The aim is to find the biaxial strain in the (111) plane at which ReO3 (ReO3 type) has a mean nearest-neighbour distance of 1.8591 Å to within 0.0007 Å. Each run is an r2SCAN calculation in the unnamed plane-wave code. Runs are restricted to -3, -2, -1 and 0 %, with no intermediate settings possible.

The first run, at 0 %, gives 1.8732 Å. Because stretching a crystal usually moves its atoms apart, a value that is too high points to -1 % as the next setting. That run gives 1.8683 Å. A straight line through the two latest results crosses the target at roughly -2.9 %. With -3 % as the nearest available setting, the run gives 1.8590 Å. This is within the tolerance, so the search ends after three runs.